The question is: what biaxial strain in its plane brings the film height of WSeS (single layer) to 3.213 Å, to within 0.006 Å? The calculations use PBEsol in VASP 6.6.1. Runs can be done at -2.4, -1.2, 0, +1.2 and +2.4 %, and at no other setting.

The first run, at 0 %, gives 3.243 Å.

The value is above the target. With only one run we cannot tell which way to move, so we try +1.2 %. The result is 3.215 Å. This is within the tolerance, so the search ends.